## RhO2 (rutile): setting the lattice parameter c through the choice of pressure

To find the pressure at which RhO2 (rutile) has a lattice parameter c of 3.0779 Å (within 0.0010 Å), I ran a series of r2SCAN calculations in the unnamed code. It should be said that the calculations are restricted to 0, 1.5, 3 and 6 GPa.

At 1.5 GPa, the calculation gives 3.0839 Å. At this point the result is too high. It is known that pressure usually shortens the lattice parameters, so the search moves to 3 GPa. This gives 3.0806 Å. Going further in the same direction, at 6 GPa, the result was 3.0742 Å. The target of 3.0779 Å falls between the results obtained at the neighbouring settings 3 GPa and 6 GPa. Neither is within the tolerance, so no setting is found. The closest result is the one for 3 GPa, namely 3.0806 Å. A linear estimate between the two points gives about 4.3 GPa.